Worked exercise: using PBE in VASP 6.6.1, determine the thickness of a film with (010) faces for which the density of states near the Fermi level of TiWSi2 (P-6m2) equals 0.91 states/eV per atom to within 0.01 states/eV per atom. It should be borne in mind that the computations are limited to 4.5, 5.9, 7.4 and 8.9 Å.

A first calculation at 7.4 Å yields 0.82 states/eV per atom.

Since the result is too low and its trend is not yet known, a second calculation is carried out at 5.9 Å, giving 0.91 states/eV per atom. This meets the target of 0.91 states/eV per atom within the tolerance, and the search ends after two runs.